Goal: the strain along [001] under uniaxial stress at which the density of Ta5NbC2N4 (Cm) reaches 12.476 g/cm³, within 0.010 g/cm³. Calculations use PBE in VASP. The choice is limited to -1.5, 0, +1.5 and +3 %. Runs at other settings are not possible.

The search starts at 0 %, which gives 12.659 g/cm³. The result is too high. From physics, stretching a crystal usually lowers its density. That points to +3 % as the next setting. +3 % gives 12.472 g/cm³.

This is within the tolerance. The search ends here. Exactly 12.476 g/cm³ corresponds to about +2.94 %, interpolated between runs.